# Screening crystals that contain bromine for a target Fermi velocity

Using GPAW with PBE, 16 crystals that contain bromine are screened one at a time for a Fermi velocity of 2.130 ×10⁵ m/s, within 0.200 ×10⁵ m/s.

Earlier calculations give the volume per atom for every candidate, as listed below.

| candidate | volume per atom (Å³) |
|---|---|
| Cd2BiBr (P-6m2) | 30.5 |
| Ti2BrN (Pmm2) | 14.3 |
| ZnHgBiBr (P3m1) | 35.2 |
| MgCuPBr (P4/mmm) | 18.9 |
| Co2PBr (P-6m2) | 14.6 |
| ZrBr2 (fluorite) | 25.3 |
| MgCuBiBr (P4/mmm) | 24.9 |
| Hg2PBr (P3m1) | 27.3 |
| VBrO2 (P4/mmm) | 17.1 |
| Cu2BrN (P-4m2) | 16.7 |
| Hg2BiBr (P3m1) | 34.6 |
| Cu2BiBr (P-6m2) | 21.3 |
| NiAgAsBr (R3m) | 20.3 |
| MgCuSbBr (P4/mmm) | 23.4 |
| Al2PBr (R-3m) | 20.8 |
| Hg2SbBr (P3m1) | 32.7 |

Earlier results for crystals that contain bromine show that those with a larger volume per atom mostly have a higher Fermi velocity. This guides the choice of candidates. First up is Cu2BiBr, at 5.667 ×10⁵ m/s. Too high. Moving to a smaller volume per atom, the next candidate is Ti2BrN (14.3 Å³), which gives 2.211 ×10⁵ m/s. Result within tolerance: Ti2BrN, with 2.211 ×10⁵ m/s. Runs made: two runs.